Goal: a volume per atom of 8.22 Å³, within 0.60 Å³, among 12 crystals of three elements. Candidates are calculated singly with N12 in VASP 6.6.1.

The table below lists the mean atomic mass of every candidate, known beforehand.

```
candidate                  mean atomic mass (u)
BaGeO3 (cubic perovskite)                  51.6
Li2GaRh (F-43m)                            46.6
BaCu3O4 (Cmmm)                             49.0
MgSiO3 (R3c)                               20.1
Al5CoRu4 (P4/mmm)                          59.8
In6AsN5 (P31m)                             69.5
Al3BiAs2 (Imm2)                            73.3
AlIn3N4 (P-43m)                            53.4
CdGeAs2 (I-42d)                            83.7
BaPdO3 (P6_3/mmc)                          58.3
AlAuTe2 (I-42d)                           119.8
Cd2SeS (I-42d)                             84.0
```

Among crystals of three elements, a higher mean atomic mass mostly goes with a larger volume per atom, as earlier results show. The search uses this to pick candidates. We start with Li2GaRh and obtain 12.93 Å³. The result is too high. With a lower mean atomic mass of 20.1 u, MgSiO3 is next and gives 8.18 Å³. That meets the tolerance. The search ends here after two runs.